Using LAMMPS and Stillinger-Weber, the transverse speed of sound of 10 crystals that contain cadmium is calculated one candidate at a time until a value of 1.572 km/s within 0.030 km/s is found. Known values of mean atomic mass for all candidates are given in the following table.

| candidate | mean atomic mass (u) |
|---|---|
| Zn3CdTe3Se (R3m) | 96.29 |
| HgCdSe2 (P3m1) | 117.74 |
| Cd4Hg2Te3Se3 (P3m1) | 122.54 |
| Zn4CdS5 (I-4m2) | 53.42 |
| Cd4HgSe5 (I-4m2) | 104.51 |
| CdHg5Te2Se2S2 (C2) | 132.72 |
| Cd5Te3SeS (Pm) | 105.59 |
| ZnCd3Te2Se2 (P3m1) | 101.97 |
| ZnCd2Se3 (Imm2) | 87.85 |
| Cd2Hg3Te2Se3 (R3m) | 131.87 |

Among crystals that contain cadmium, a higher mean atomic mass has mostly gone with a lower transverse speed of sound in earlier results. The choice of candidate is guided by this. Calculation of the first candidate, Zn3CdTe3Se, yields 2.109 km/s. As the last value lies above the target, CdHg5Te2Se2S2, with a higher mean atomic mass of 132.72 u, follows. It yields 1.561 km/s. This is the crystal that was looked for. The search is concluded after two runs.